### Among crystals of space group P-6m2: finding a crystal with a given minimum optical phonon frequency

The question was which of 9 crystals of space group P-6m2 had a minimum optical phonon frequency of 90 cm⁻¹, within 3 cm⁻¹. We calculated the minimum optical phonon frequency one candidate at a time, with SevenNet-l3i5 in SevenNet. The bulk modulus of every candidate was already known from earlier calculations. Here they are.

```
candidate	bulk modulus (GPa)
Mo2GeC	196.78
Ta2Mo3C5	286.53
Eu2Sc2As2C	66.29
Fe5Pd	163.76
HfNbC2	289.62
La3ScGe3	51.30
MgScInC	53.46
ZnCr4SnC2	156.00
Co2AuSn	129.83
```

The choice followed earlier results for crystals of space group P-6m2. In these, the minimum optical phonon frequency was mostly higher where the bulk modulus was higher.

We started with HfNbC2. It gave 170 cm⁻¹. The result was above the target. We chose Co2AuSn, whose bulk modulus was lower at 129.83 GPa. It gave 90 cm⁻¹. This was the one. It met the target of 90 cm⁻¹, and the search ended after two runs.